At what biaxial strain in the (0001) plane does the in-plane stress of NbPBr (P-6m2) reach -1.062 GPa, within 0.200 GPa? This is determined by calculations with PBE+D3(BJ) in VASP 6.6.1. Only the settings -1.5, -0.75, +0.75 and +1.5 % are available for runs.

A first run is made at +0.75 %. It gives 0.707 GPa. As more stretching needs more tensile stress, and the present result is too high, the setting -1.5 % lies on the appropriate side. Its run gives -2.393 GPa. From a straight line through the last two points, about -0.53 % is expected to meet the target. The nearest setting is -0.75 %, and it gives -1.086 GPa. The result lies within the tolerance of the target value, so the search is complete after three runs.